Our task is to find, among 9 crystals that contain indium, a crystal with an estimated Vickers hardness of 4.5 GPa, within 0.1 GPa. Each candidate gets its own MACE-MPA-0 calculation in MACE. Earlier calculations already give the bulk modulus of each candidate, so we list them here.

\begin{tabular}{lrr}
\hline
candidate & structure & bulk modulus (GPa) \\
\hline
Ga3In2Sb5 & R3m & 45 \\
Al2In3P5 & Imm2 & 83 \\
In4Sb2AsP & Cm & 46 \\
Ga3In2As5 & Imm2 & 56 \\
GaIn5As4P2 & Pm & 57 \\
Al8In2Sb4AsP5 & Cm & 68 \\
Al2GaIn2P5 & Cm & 83 \\
Al4In3As3P4 & R3m & 75 \\
In4As3P & Pc & 57 \\
\hline
\end{tabular}

Among crystals that contain indium, a higher bulk modulus mostly goes with a higher estimated Vickers hardness, judging by earlier results. That guides our choice here.

We begin with GaIn5As4P2 and get 3.7 GPa. That is too low, so we pick a crystal with a higher bulk modulus: Al8In2Sb4AsP5, at 68 GPa, which gives 4.5 GPa. The calculation for Al8In2Sb4AsP5 gives 4.5 GPa, and that meets the target.